Searching among crystals of space group I4/m that contain oxygen for a given mean nearest-neighbour distance

The question is which of 11 crystals of space group I4/m that contain oxygen has a mean nearest-neighbour distance of 2.19 Å to within 0.01 Å. The mean nearest-neighbour distance is obtained candidate by candidate from r2SCAN calculations in the unnamed code. The table below gives the mean atomic mass of each candidate, which is already known.

| candidate | mean atomic mass (u) |
|---|---|
| Ba2TaBiO6 | 76.06 |
| Sr2CaRuO6 | 41.24 |
| Sr2LiRuO6 | 37.92 |
| TiMoPb2O6 | 65.42 |
| Mg4CdO5 | 28.96 |
| Ca2ZrSnO6 | 38.61 |
| Sr2NiWO6 | 51.38 |
| Sr2ZrSnO6 | 48.12 |
| Sr2TaGaO6 | 52.19 |
| Sr2NiTeO6 | 45.75 |
| Ca2ZrTiO6 | 31.52 |

For crystals of space group I4/m that contain oxygen, earlier results indicate that the mean atomic mass and the mean nearest-neighbour distance mostly rise together, with a higher mean atomic mass going with a larger mean nearest-neighbour distance. We let this guide the search.

The search starts with Ca2ZrTiO6, for which the result is 2.06 Å.

Since the result is below the target, we turn to a crystal with a higher mean atomic mass, namely TiMoPb2O6 (65.42 u). It gives 2.13 Å.

The value is too low. A higher mean atomic mass should help, so we take Ba2TaBiO6, whose mean atomic mass is 76.06 u, and obtain 2.19 Å.

This is the crystal we were looking for, so the search ends here after three runs.